Finding the share of Sn replaced by Pb at which Sn (I4_1/amd) has the desired density

For Sn (I4_1/amd), the share of Sn replaced by Pb is sought at which the density equals 7.48 g/cm³ to within 0.20 g/cm³. The calculations use PET-MAD-S 1.6 in UPET. Runs may be made at 0, 25, 50, 75 and 100 %. No other settings are possible.

The search begins at 75 %, with a result of 9.79 g/cm³. The result exceeds the target. To find which way to go, a further run is made at 50 %, which gives 8.94 g/cm³. From a straight line through the last two points, about 7 % is expected to meet the target. The nearest setting is 0 %, and it gives 7.15 g/cm³. Since the results at 0 % and 50 % bracket the target, 25 % is taken next. The result is 8.04 g/cm³. Since 0 % and 25 % are neighbours among the available settings and bracket the target of 7.48 g/cm³ without either meeting the tolerance, no suitable setting exists. The better of the pair is 0 %, which gives 7.15 g/cm³. A linear fit between the two results puts the crossing at about 9 %.

The table below records each run in the order performed.

```
share replaced (%),density (g/cm³)
75,9.79
50,8.94
0,7.15
25,8.04
```